# Data for crystals of space group C2/m: locating a given formation energy

This section records a search among 10 crystals of space group C2/m for one with a formation energy of -2.4158 eV/atom, with a tolerance of 0.1000 eV/atom. Candidates are calculated one after another with SevenNet-l3i5 using SevenNet 0.13.0.

The search is guided by the mean atomic mass, known for all candidates and given below.

```
candidate     mean atomic mass (u)
Lu2O3                        79.59
Rb2LuYMg8Sb8                 80.17
CoPt2Rh                     138.00
LaYSi2O7                     36.00
ZrTiO4                       33.85
Ni5Pt                        81.42
Ca5Zn2O7                     31.65
Li2As3                       47.73
Ni3Bi4                      144.57
Co5Cu                        59.70
```

For crystals of space group C2/m, previous results indicate that the mean atomic mass and the formation energy tend to rise together, a higher mean atomic mass mostly accompanying a higher formation energy. The next candidate is chosen with this in mind.

For Li2As3, the first candidate, the formation energy comes out at -0.3285 eV/atom.

Too high, so the search moves to a lower mean atomic mass. Ca5Zn2O7, at 31.65 u, yields -2.4544 eV/atom.

This crystal matches the target within the tolerance and is the one sought.